MgSnSeS (single layer): effective hole mass against biaxial strain in its plane

The workflow varies the biaxial strain in its plane for MgSnSeS (single layer). It stops when the calculated effective hole mass is within 0.02 mₑ of 1.40 mₑ. All runs use r2SCAN in VASP. Runs are possible only at the following settings: 0, +0.75, +1.5 and +2.25 %.

A first calculation is made at +0.75 %. It returns 1.59 mₑ. The first value exceeds the target. To find the direction, a second run is made at +2.25 %. Its result is 1.39 mₑ. The result matches the target of 1.40 mₑ within the tolerance. No further runs are needed. An interpolation between the runs puts the exact value of 1.40 mₑ at about +2.175 %.